Target band gap of B4SbAs3 (Cm) by varying the biaxial strain in the (001) plane

We searched for the biaxial strain in the (001) plane that brings the band gap of B4SbAs3 (Cm) to 0.799 eV within 0.020 eV, using LDA in VASP. Runs are available only at -3, -2, -1 and 0 %.

The run at −3 % comes first and gives 0.386 eV. With the first run at an extreme setting and its value too low, the search can only continue to one side. −2 % gives 0.538 eV. From a straight line through the last two runs, the estimate is −0.3 %. The run at 0 %, nearest to it, gives 0.789 eV. The result is within tolerance, which ends the search after three runs.

The full sequence of runs is given below.

| strain (%) | band gap (eV) |
|---|---|
| −3 | 0.386 |
| −2 | 0.538 |
| 0 | 0.789 |